The question here is at which biaxial strain in the (110) plane the maximum zone-centre phonon frequency without LO shift of TiN (rock salt) reaches 550.5 cm⁻¹, within 3.0 cm⁻¹. We'll answer it with PBE calculations in CP2K 2026.2. The runs are limited to -1.5, -0.75, 0, +0.75 and +1.5 %, with nothing in between.

First try: 0 %, which gives 503.0 cm⁻¹. The value is below the target, but one run doesn't tell us which way to move. At +1.5 % we get 494.9 cm⁻¹. That step took us further off, so we switch sides and try −1.5 %. It gives 550.1 cm⁻¹. This result meets the target within the tolerance, and with three runs made, we're finished.

Here are all the runs from above, in the order we did them.

```
strain (%)  max. phonon at Γ, no LO shift (cm⁻¹)
0                                          503.0
1.5                                        494.9
−1.5                                       550.1
```